We require the thickness of a film with (10-10) faces that brings the work function of Mg5In (P-62m) to 3.65 eV (tolerance 0.01 eV). Runs were made with GPAW at the PBEsol level. For this study, calculations are possible at 4.8, 9.6, 14.4 and 19.2 Å and at no other setting.

Starting at 9.6 Å, the value obtained is 3.55 eV. Too low, and the direction is not yet known, so a second point was taken at 19.2 Å, giving 3.46 eV. The last step went the wrong way, so the next run was at 4.8 Å, on the other side. It gives 3.65 eV. That is close enough to the target, and the search stops at this point.